To find the strain along [100] under uniaxial stress at which Sr2HfTiO6 (P4/mmm) has a density of 6.43 g/cm³ (within 0.01 g/cm³), calculations were run with PBEsol using VASP. Calculations exist at -2, -1, 0, +1 and +2 %. Settings in between were not run.

At 0 %, the first calculation gives 6.46 g/cm³.

The current value is too high, and stretching a crystal usually lowers its density. The search therefore moves to +1 %, which gives 6.43 g/cm³. The result is within the tolerance, so the search stops here.